**Biaxial strain in the (001) plane needed for a chosen minimum direct gap in AlGa2N3 (Cc)**

At what biaxial strain in the (001) plane does the minimum direct gap of AlGa2N3 (Cc) reach 2.346 eV, within 0.010 eV? Calculations with PBE in VASP 6.6.1 were used to find out. Bear in mind that we can only look at -3, -2, -1 and 0 %, since those are the settings for which runs can be done here.

Starting from -3 %, the first result is 2.488 eV. The first run sat at one end of the available settings and its value came out too high. That leaves only the settings on one side, so the next run uses -1 %, which gives 2.392 eV.

A straight line through the last two runs reaches the target at about 0.0 %. The nearest available setting is 0 %, which gives 2.317 eV. No setting reaches the target within the tolerance. The target of 2.346 eV lies between the results for -1 % and 0 %, which are neighbours, but neither is close enough. The nearer one is 0 %, with 2.317 eV. A straight line between the two results would hit the target at about -0.4 %.

For reference, here are the runs from this entry in the order in which they were done.

| strain (%) | minimum direct gap (eV) |
|---|---|
| -3 | 2.488 |
| -1 | 2.392 |
| 0 | 2.317 |